At which biaxial strain in the (0001) plane does GaIn3Se3S (P3m1) have a volume per atom of 29.452 Å³? We accept a deviation of 0.070 Å³. The calculations use rVV10 in the unnamed code. Pick the setting from this list: -2, -1, 0, +1 and +2 %. Other values cannot be run.

The search starts at 0 %, with a result of 28.691 Å³. So far the result is too low. We use a known fact here: stretching a crystal usually gives it more volume. This points to +2 %, which gives 29.423 Å³. We are close enough to 29.452 Å³ now, so we stop. In total we made two runs.